Searching over biaxial strain in the (0001) plane for a target band gap in Al3Ga2Sb4P (R3m)

Using r2SCAN in VASP 6.6.1, I searched for the biaxial strain in the (0001) plane that brings the band gap of Al3Ga2Sb4P (R3m) to 0.302 eV, within 0.010 eV. The settings are limited to -1, 0, +1 and +2 %, so any run has to use one of them.

The search began at 0 %, with a result of 0.371 eV.

The value is too high, and one run alone does not show the direction. A second run at +2 % gave 0.270 eV.

Drawing a straight line through the last two results, I expected the target near +1.4 %. The closest setting I could use was +1 %, which gave 0.324 eV.

This search ended without a match. +1 % and +2 % are next to each other among the available settings, and their results enclose 0.302 eV, yet both fall outside the tolerance. I record +1 % as the closest, with 0.324 eV. Interpolating linearly between them puts the target at about +1.4 %.